## Finding the strain along [111] under uniaxial stress at which SrCa3F8 (Pm-3m) reaches a set mean nearest-neighbour distance

I want the strain along [111] under uniaxial stress at which SrCa3F8 (Pm-3m) has a mean nearest-neighbour distance of 2.3708 Å, to within 0.0007 Å. The runs are PBEsol calculations in VASP 6.6.1. Runs are possible at 0, +1, +2 and +3 % only, so I have to work with those points.

At 0 % the first run gives 2.3760 Å. The first run already sat at an end of the available settings and gave a value that is too high. Only one direction is left to try. I took +1 %, which gives 2.3728 Å. The linear estimate from the last two runs is about +1.6 %. Nearest setting available: +2 %. Result: 2.3695 Å. No setting reaches 2.3708 Å within the tolerance. The neighbouring settings +1 % and +2 % give results on either side of it, but neither is close enough. The closest is +2 %, at 2.3695 Å. A straight line between the two results reaches 2.3708 Å at about +1.6 %.